Among 9 crystals that contain gallium, the workflow seeks one with a band gap within 0.100 eV of 0.546 eV, calculating the band gap with MS2 in GPAW 26.7.0 for one candidate at a time. The structures were relaxed beforehand with LDA. Known mean atomic mass for all candidates:

```json
[
  {"candidate": "Al2GaInS6 (Cm)", "mean atomic mass (u)": 43.09},
  {"candidate": "YScGaN3 (Imm2)", "mean atomic mass (u)": 40.93},
  {"candidate": "Ga2InAs3 (Imm2)", "mean atomic mass (u)": 79.84},
  {"candidate": "GaInN2 (Pmn2_1)", "mean atomic mass (u)": 53.14},
  {"candidate": "Lu2ScGaSe6 (P-6m2)", "mean atomic mass (u)": 93.84},
  {"candidate": "Lu2ScGaO6 (P-6m2)", "mean atomic mass (u)": 56.06},
  {"candidate": "Ga3AsP2 (I-4m2)", "mean atomic mass (u)": 57.67},
  {"candidate": "GaInSbAs (P3m1)", "mean atomic mass (u)": 95.31},
  {"candidate": "GaSiGe2 (P1)", "mean atomic mass (u)": 60.77}
]
```

Within crystals that contain gallium, candidates with a higher mean atomic mass have mostly shown a smaller band gap in earlier results, which directs the selection.

The first candidate is GaInSbAs, with a band gap of 0.191 eV.

The result lies below the target, so the search moves to a lower mean atomic mass. Lu2ScGaSe6, at 93.84 u, gives 0.182 eV.

Against the rule of thumb, Lu2ScGaSe6 moved the result away from the target. Mean atomic mass alone does not decide, and the search goes on. Since the value is too low, the next candidate is Ga2InAs3, whose mean atomic mass is lower (79.84 u). Result: 0.641 eV.

This crystal is the match, found after three runs.